Of 10 crystals that contain gold, which reaches a c-axis Drude plasma energy of 6.24 eV (tolerance 0.10 eV)? Each candidate is calculated in turn with PBE in VASP. Candidates and their Fermi velocity from prior calculations:

| candidate | structure | mean Fermi velocity (×10⁵ m/s) |
|---|---|---|
| MnAu2 | I4/mmm | 7.9 |
| NiAuSnSb | P3m1 | 7.1 |
| Ag2AuSn | P3m1 | 10.8 |
| Au2Pt | I4/mmm | 7.7 |
| AuSn | NiAs type | 11.3 |
| CdAg2Au | P3m1 | 11.0 |
| ScAu2 | I4/mmm | 5.6 |
| InNiAuSn | P3m1 | 7.3 |
| InAg2Au | P3m1 | 11.1 |
| BaAu2 | P6/mmm | 7.1 |

Among crystals that contain gold, those with a higher Fermi velocity have mostly had a higher c-axis Drude plasma energy in earlier results. The choice follows this trend.

First candidate: ScAu2, with a c-axis Drude plasma energy of 4.24 eV. Since the value is below the target, MnAu2 follows, with its higher Fermi velocity of 7.9 ×10⁵ m/s. It gives 6.26 eV. That matches the target within tolerance. The search ends with this crystal.